## Strain along [11-20] under uniaxial stress and the minimum direct gap of Ga3AlN4 (P3m1)

The aim of this series of runs is to find the strain along [11-20] under uniaxial stress at which the minimum direct gap of Ga3AlN4 (P3m1) reaches 2.46 eV, within 0.01 eV. Each run is a PBE calculation in GPAW 26.7.0. Structural relaxation was done in a separate, earlier step with PBEsol, and the values here were computed on the resulting structures. The settings available for runs are -2.25, -1.5, -0.75 and 0 %, and each run uses exactly one of them.

Starting at -2.25 %, the value obtained is 2.38 eV. The search began at one end of the settings, where the result turned out too low. Only one direction was left open after that, and the following run, at -0.75 %, gave 2.43 eV. A linear estimate from the last two runs places the target near +0.15 %, so the next run is made at the nearest available setting, 0 %. It yields 2.46 eV. This is within the tolerance of the target, so the search ended here after three runs.